Which of 11 crystals that contain selenium has a density of 5.78 g/cm³, within 0.20 g/cm³? To find out, the density is calculated with PBE in VASP 6.6.1, one candidate at a time.

What is known beforehand is the mean atomic mass of each crystal, listed in the table below.

| candidate | structure | mean atomic mass (u) |
|---|---|---|
| Sn2Se | antifluorite | 105 |
| ZrPd2Se5 | Cmcm | 87 |
| NaInSe | P4/mmm | 72 |
| SrSnSe3 | cubic perovskite | 89 |
| GaBiSe3 | P-6m2 | 103 |
| Mg7Se | P-62m | 31 |
| SbSe5 | P4/mmm | 86 |
| RbTlSe | P4/nmm | 123 |
| HoSe | rock salt | 122 |
| Ga2SeS2 | P6/mmm | 57 |
| W2Se | antifluorite | 149 |

In earlier calculations on crystals that contain selenium, a higher mean atomic mass has mostly been accompanied by a higher density, which gives the search a sensible direction. The calculation begins with W2Se and returns 14.06 g/cm³. That is too high, so the next candidate should have a lower mean atomic mass: Ga2SeS2, with 57 u. It gives 3.56 g/cm³. On a linear estimate from the last two results, the target lies at a mean atomic mass near 76 u. NaInSe, with 72 u, is the closest of the remaining crystals and gives 3.73 g/cm³. The result falls short, which calls for a crystal with a higher mean atomic mass. The choice falls on ZrPd2Se5, at 87 u, and the calculation gives 5.82 g/cm³. With that, the target of 5.78 g/cm³ is met within the tolerance, and the search has found its crystal after four runs.